### Screening crystals of space group I-4m2 for a target effective electron mass

We look for a crystal with an effective electron mass of 0.190 mₑ, within 0.020 mₑ, among 12 crystals of space group I-4m2. Each candidate is calculated separately with r2SCAN, using the unnamed plane-wave code. Previous calculations supply the minimum direct gap of all candidates, as shown in the table below.

<table>
<tr><th>candidate</th><th>minimum direct gap (eV)</th></tr>
<tr><td>YSc2InN4</td><td>1.174</td></tr>
<tr><td>La3Ti2N3O4</td><td>1.390</td></tr>
<tr><td>RbCa2AsSe</td><td>1.155</td></tr>
<tr><td>Al2CuAsSe2</td><td>1.148</td></tr>
<tr><td>RbMg2AsSe</td><td>1.109</td></tr>
<tr><td>Mg2Zn2CdSe5</td><td>1.985</td></tr>
<tr><td>HfSi2GeO8</td><td>2.243</td></tr>
<tr><td>AlGa2Sb3</td><td>0.782</td></tr>
<tr><td>Cd5TeSe2S2</td><td>0.931</td></tr>
<tr><td>Ti2SiGeO8</td><td>3.124</td></tr>
<tr><td>ZnCd4Te4Se</td><td>1.099</td></tr>
<tr><td>SiGeSn2O8</td><td>2.517</td></tr>
</table>

In earlier results for crystals of space group I-4m2, candidates with a larger minimum direct gap have mostly had a larger effective electron mass. This is used here to narrow the choice.

1. The search starts with La3Ti2N3O4. Its calculated effective electron mass is 0.485 mₑ.
2. To bring the value down toward the target, we move to a smaller minimum direct gap with YSc2InN4, whose minimum direct gap is 1.174 eV. Its result is 0.342 mₑ.
3. A straight line through the last two results puts the target at a minimum direct gap of about 0.944 eV. Of the candidates left, Cd5TeSe2S2 (0.931 eV) comes nearest, and it gave 0.107 mₑ.
4. Joining the last two results with a straight line points to a minimum direct gap of about 1.017 eV. Among those still untried, ZnCd4Te4Se (1.099 eV) is nearest, and its result is 0.094 mₑ.
5. The result for ZnCd4Te4Se moved away from the target, contrary to the rule of thumb, so the minimum direct gap is evidently not all that counts. The search continues. Since the last result is too low, RbCa2AsSe is chosen next for its larger minimum direct gap of 1.155 eV. The calculation gives 0.305 mₑ.
6. Since the last result is too high, RbMg2AsSe is chosen next for its smaller minimum direct gap of 1.109 eV. The calculation gives 0.179 mₑ.

Its result matches the target of 0.190 mₑ within the tolerance, so the search stops after six runs with this crystal.